Determination of the share of Na replaced by K that sets the maximum zone-centre vibration frequency of NaMgSb (P4/nmm)

This search looks for the share of Na replaced by K that gives NaMgSb (P4/nmm) a maximum zone-centre vibration frequency of 263 cm⁻¹, allowing 1 cm⁻¹. All runs are done in UPET with PET-OMAD-S. The available settings are restricted to 0, 25, 75 and 100 %.

The first run, at 75 %, gives 271 cm⁻¹.
This is above the target. One run does not show which direction lowers the value, so a second run is made at 100 %. It gives 263 cm⁻¹.
That lies within the tolerance, so no further run is needed. Total: two runs.